Goal: a band gap of 1.23 eV, to within 0.09 eV. The candidates are 10 crystals of space group Imm2 that contain selenium. PBEsol calculations in SIESTA are run for one at a time. The table lists the known mean atomic mass of each candidate:

\begin{tabular}{lr}
\hline
candidate & mean atomic mass (u) \\
\hline
Zn3Te2Se & 88 \\
Cd2HgTe2Se & 127 \\
Zn2HgTe2Se & 111 \\
Mg4CdSe4S & 56 \\
Hg2SnTeSe2 & 134 \\
Cu2GeSe3 & 73 \\
Mg2CdSe2S & 59 \\
Mn2CdSe2S & 69 \\
Be4CdSe4S & 50 \\
Mg2HgTe2Se & 97 \\
\hline
\end{tabular}

Earlier results for crystals of space group Imm2 that contain selenium show a trend. Those with a higher mean atomic mass mostly have a smaller band gap. This guides the choice. We start with Mg2CdSe2S. The result is 2.04 eV. Too high. We move to a higher mean atomic mass and pick Zn3Te2Se (88 u). The result is 1.23 eV. This is within the tolerance. It is the crystal we were looking for.